At what pressure does the lattice parameter c of RuC3Br2O3 (C2/m) come to 8.898 Å, to within 0.040 Å? I looked for it with HSE06+D3, run in VASP 6.6.1. The runs are limited to 0, 2, 4 and 8 GPa.

I started at 0 GPa. That gives 9.443 Å.

The current value is too high. The relevant fact here is that pressure usually shortens the lattice parameters. Following it, the next setting is 4 GPa. That run gives 8.910 Å. That is within the tolerance, so the search stops here.